Biaxial strain in the (100) plane and the density of Ge9Sn (Imm2)

The task is to find the biaxial strain in the (100) plane at which Ge9Sn (Imm2) has a density of 5.38 g/cm³, within 0.01 g/cm³. The runs use MACE-MPA-0 in MACE. The set of possible settings is fixed. It consists of -3, -2, -1 and 0 %.

A first calculation at 0 % yields 5.25 g/cm³.

Because stretching a crystal usually lowers its density and the current value is too low, the next setting to try is -2 %. This yields 5.39 g/cm³.

This lies within the tolerance. The search ends.